Setting the lattice parameter c of SiPbC2 (P3m1) through the share of Si replaced by Ge

The task is to find the share of Si replaced by Ge at which SiPbC2 (P3m1) has a lattice parameter c of 5.812 Å, within 0.005 Å, using PBE in the unnamed plane-wave code. Calculations are available only at the following settings: 0, 33.3, 66.7 and 100 %.

The run at 0 % comes first and gives 5.710 Å. Since the first run sat at the edge of the available settings and fell short, the next run uses 33.3 % from the remaining side. The result is 5.740 Å.

The direction was right and the distance too short. At 66.7 %, the value is 5.773 Å. The last step went the right way but not far enough, so the next run is at 100 %. It gives 5.809 Å. This is within the tolerance, which ends the search after four runs.